Matching a target mean nearest-neighbour distance within a set of crystals that contain gold

Which of 12 crystals that contain gold has a mean nearest-neighbour distance of 2.765 Å, within 0.010 Å? We calculate the mean nearest-neighbour distance one candidate at a time with PET-OMAD-S in UPET 0.3.1.

Here are the candidates together with their known mean atomic mass.

| candidate | structure | mean atomic mass (u) |
|---|---|---|
| Sc2Nb2CuAu | Cm | 89 |
| MgAu2SnS4 | I-4 | 83 |
| InAg2Au | P3m1 | 132 |
| MgAgAuSn | F-43m | 112 |
| TiCoAuMo | P4mm | 100 |
| LaAlAu3Sn | P2/m | 146 |
| GaAuTe2 | R-3m | 130 |
| Al2Au | I4/mcm | 84 |
| CsAu4Se3 | P4/mmm | 145 |
| InAuTe2 | R3m | 142 |
| Li4Au2GePb | R3m | 88 |
| InAu2Sb3 | P3m1 | 146 |

For crystals that contain gold, earlier results suggest a simple guide: a higher mean atomic mass usually comes with a larger mean nearest-neighbour distance. We start with InAuTe2, whose mean nearest-neighbour distance comes out as 2.750 Å. We need to go up, so we try a higher mean atomic mass: CsAu4Se3 at 145 u, which gives 2.769 Å. With this result within the tolerance, we have found our crystal after two runs in total.